### Selection from crystals that contain niobium on the basis of formation energy

Which of 15 crystals that contain niobium has a formation energy of -2.654 eV/atom, within 0.100 eV/atom, was determined by calculating the formation energy of the candidates one by one with PBE in VASP.

The following table gives the known mean atomic mass for each candidate.

| candidate | mean atomic mass (u) |
|---|---|
| TiTaNb2C4 (P2/m) | 57.83 |
| ScNbPb2O6 (P4/mmm) | 64.83 |
| NbInO4 (I-4m2) | 45.29 |
| TiNbWN3 (Imm2) | 61.11 |
| Nb9Co4Si (I4/mcm) | 78.57 |
| K3NaTa2Nb2O12 (P-4m2) | 44.00 |
| Ti2NbVO8 (C222) | 30.63 |
| ScNbSi2 (Pmn2_1) | 48.51 |
| TiNbAl4Ru2 (P-4m2) | 56.36 |
| TaNbSb2 (Imm2) | 129.34 |
| TaNb2P3 (Immm) | 76.61 |
| NbCr (R-3m) | 72.45 |
| TaNb (P2_1/m) | 136.93 |
| TaNbBi2 (Imm2) | 172.95 |
| KYNb2O6 (P4/mmm) | 40.98 |

The choice of the next candidate was based on earlier results for crystals that contain niobium, according to which a higher mean atomic mass is mostly accompanied by a higher formation energy.

The first candidate was ScNbPb2O6, for which a formation energy of -2.277 eV/atom was obtained.

The value being above the target, the next candidate was ScNbSi2, which has a lower mean atomic mass (48.51 u). It gave -0.738 eV/atom.

Contrary to expectation, the value obtained for ScNbSi2 lies further from the target, showing that the mean atomic mass alone does not govern the outcome. The search was continued. As the value was too high, KYNb2O6 was taken next because of its lower mean atomic mass of 40.98 u. A value of -2.648 eV/atom was obtained.

With this value, the crystal sought was found, and no further candidates were examined.